For ZrHfTi2O8 (Pmmm), the aim is a mean nearest-neighbour distance of 1.9953 Å, within 0.0020 Å, by adjusting the biaxial strain in the (001) plane. Each run is calculated with PET-OMat-S in UPET 0.3.1. Calculations are available only at -2, -1, 0, +1 and +2 %.

The search starts at +2 %, which gives 2.0431 Å. Since stretching a crystal usually moves its atoms apart and the present value is too high, 0 % is the natural next setting. It yields 2.0189 Å. A linear estimate from the last two runs puts the target near -2.0 %. The closest setting available is -2 %, which gives 1.9948 Å. This falls within the tolerance, which concludes the search.